### Finding the biaxial strain in the (0001) plane that gives Li2ZrN2 (P-3m1) the band gap we want

We now use VASP and G0W0@PBEsol to find out at what biaxial strain in the (0001) plane the band gap of Li2ZrN2 (P-3m1) comes to 2.595 eV, allowing a tolerance of 0.010 eV. A separate method, PBEsol, was used to relax the crystal structures before these calculations were run. Only the following settings are available for the runs: -1.6, -0.8, 0, +0.8 and +1.6 %.

A first run at 0 % returns 2.639 eV.

That is too high, and a single run cannot tell us which way to go, so we make a second run at +0.8 %. It gives 2.709 eV.

A linear estimate from the last two runs points to about −0.50 %. The nearest setting we can use is −0.8 %, and it gives 2.566 eV.

Neither −0.8 % nor 0 % gives a result within the tolerance, even though the target of 2.595 eV lies between them and they are adjacent settings. The closest result is 2.566 eV, from −0.8 %. If we join the two results with a straight line, the target is reached at about −0.48 %.